Surface energy across films that contain lithium: a search for a target value

We search among 11 films that contain lithium for one with a surface energy of 0.73 J/m² within 0.10 J/m², computing one candidate at a time with MACE-MPA-0+D3(BJ) in MACE 0.3.16.

We take the mean nearest-neighbour distance of each candidate from earlier calculations and collect it in the table below.

| candidate | crystal structure | film | mean nearest-neighbour distance (Å) |
|---|---|---|---|
| Ba2LiReO6(110) | Fm-3m | 8.6 Å | 2.0747 |
| LiNbO3(11-20) | R3c | 5.1 Å | 1.8778 |
| Li2HfO3(010) | C2/c | 4.5 Å | 2.0293 |
| Na2LiGaAs2(110) | Cmce | 13.9 Å | 2.6665 |
| Li2NbSbO6(11-20) | R-3 | 5.1 Å | 1.9244 |
| CaLi4N2(110) | I4_1/amd | 4.0 Å | 1.9163 |
| CsLi2Cl3(110) | Cmcm | 7.3 Å | 2.5015 |
| LiTaO3(010) | Cmcm | 3.8 Å | 1.9178 |
| Li2GeO3(100) | Cmc2_1 | 14.4 Å | 1.8101 |
| Rb2LiFeF6(11-20) | P-3m1 | 12.1 Å | 2.1251 |
| LiBeAs(001) | P4/nmm | 6.1 Å | 2.4406 |

Among films that contain lithium, a larger mean nearest-neighbour distance has mostly gone together with a lower surface energy in earlier results, and the search makes use of this.

We begin with Li2HfO3(010) and find 3.01 J/m². Since the result is too high, we go to a larger mean nearest-neighbour distance: Na2LiGaAs2(110), at 2.6665 Å, gives 0.79 J/m². That is within the tolerance, so the search has found its crystal.